# Identifying, among crystals of space group P2_1, a crystal with the required density

To identify, among 14 crystals of space group P2_1, a crystal with a density of 4.5 g/cm³ to within 0.3 g/cm³, PBE calculations in VASP 6.6.1 are carried out for one candidate after another.

The following table lists the known mean atomic mass of all candidates.

```
candidate	mean atomic mass (u)
Ir2SiGe	121.3
PdWGe2	108.9
YAlBN3	28.1
YTaO4	55.6
CoRuSi2	54.0
HfVO4	48.9
ZnTl2Cl4	88.0
GePb3C2	119.7
HfSiN2O	50.1
Co3NiSi4	43.5
Co2SbAsS2	63.1
CoRuSn2	99.4
TiSiN2O	24.0
Ni2SbPS2	55.7
```

Which candidate to try is decided with reference to crystals of space group P2_1, for which earlier work shows that a higher mean atomic mass is mostly accompanied by a higher density.

For PdWGe2, the first crystal calculated, the density is 11.4 g/cm³. To lower the result, a candidate with a lower mean atomic mass is needed, and YAlBN3 (28.1 u) is calculated next, giving 4.5 g/cm³. The target of 4.5 g/cm³ is matched to within the tolerance, and the search among the crystals stops here.